### Minimum optical phonon frequency across crystals of space group P-4m2: locating a target value

The search covers 8 crystals of space group P-4m2, looking for a minimum optical phonon frequency of 55.70 cm⁻¹ with a tolerance of 2.00 cm⁻¹. Each candidate is calculated separately with PBE+D3 in VASP 6.6.1. The following table collects the volume per atom of each candidate from earlier calculations.

| candidate | volume per atom (Å³) |
|---|---|
| In2AsP | 27.37 |
| SiGeSn2 | 28.72 |
| Al2SbP | 24.75 |
| Zn2TeS | 23.74 |
| Cd2TeS | 29.77 |
| Hg2TeS | 30.28 |
| GaAlP2 | 20.51 |
| GaAlAs2 | 23.20 |

Among crystals of space group P-4m2, a larger volume per atom mostly goes with a lower minimum optical phonon frequency, according to earlier results. The search uses this trend to pick the next candidate.

For GaAlP2, the first candidate, the result is 118.72 cm⁻¹. The next candidate, SiGeSn2, has a larger volume per atom of 28.72 Å³, chosen because the last result was too high. Its result is 56.59 cm⁻¹. This is the crystal sought, and the search ends.